Search among 11 films with (110) faces for an electron affinity of 1.2 eV, within 0.1 eV. Each electron affinity is calculated separately, with MS2 in VASP. The atomic positions and cells were relaxed with PBEsol before this step.

Below is the band gap for each candidate, taken from earlier calculations.

| candidate | crystal structure | film | band gap (eV) |
|---|---|---|---|
| NaHO(110) | P2_1/m | 9.4 Å | 3.214 |
| Cd3Te2Se(110) | – | 14 Å, Se at the surface | 1.290 |
| CuCl(110) | – | 9 Å, Cl at the surface | 1.283 |
| CdTe(110) | – | 14 Å, Te at the surface | 1.519 |
| AlAs(110) | zinc blende | 6.0 Å | 0.489 |
| Cu5Br2Cl3(110) | – | 9 Å, Br at the surface | 1.248 |
| CdSe(110) | zinc blende | 12.9 Å | 1.481 |
| Cu5Cl3F2(110) | – | 9 Å, F at the surface | 0.743 |
| BN(110) | zinc blende | 5.1 Å | 3.051 |
| InCuSe2(110) | I-42d | 8.2 Å | 0.825 |
| Sc3AlInN5(110) | I4mm | 8.9 Å | 1.031 |

In films with (110) faces, the electron affinity is mostly smaller where the band gap is larger. Earlier results show this, and we use it to choose.

Start with AlAs(110). Result: 5.1 eV. The result is above the target. So the next pick is NaHO(110), with a larger band gap of 3.214 eV. It gives 1.2 eV. That is close enough to 1.2 eV. This crystal is the answer.